ZrPt3Te3Se5 (P3m1): biaxial strain in the (0001) plane required for a specified volume per atom

For ZrPt3Te3Se5 (P3m1), the biaxial strain in the (0001) plane is varied until the volume per atom reaches 23.17 Å³ within 0.03 Å³. All runs use PBE+D3(BJ) in VASP 6.6.1. Runs are available only at the following settings: -1, 0, +1 and +2 %.

The first run, at 0 %, gives 22.76 Å³. +1 % is chosen next because the value is too low and stretching a crystal usually gives it more volume. The calculation returns 22.96 Å³.

The last two runs define a straight line that meets the target at about +2.1 %. The nearest possible setting, +2 %, yields 23.16 Å³. The run at +2 %, with 23.16 Å³, meets the target of 23.17 Å³. In total the search needed three runs.